I look for the pressure at which the volume per atom of NiCuPdSn (F-43m) comes to 13.81 Å³, within 0.03 Å³, using SCAN in VASP. Runs were possible only at 0, 2.5, 5 and 7.5 GPa, so the answer is limited to these settings.

I start at 7.5 GPa, which gives 13.65 Å³. So far the result is too low, and pressure lowers the volume per atom. I therefore tried 5 GPa next and got 13.81 Å³. It meets the target of 13.81 Å³ within the tolerance, so I made no further runs.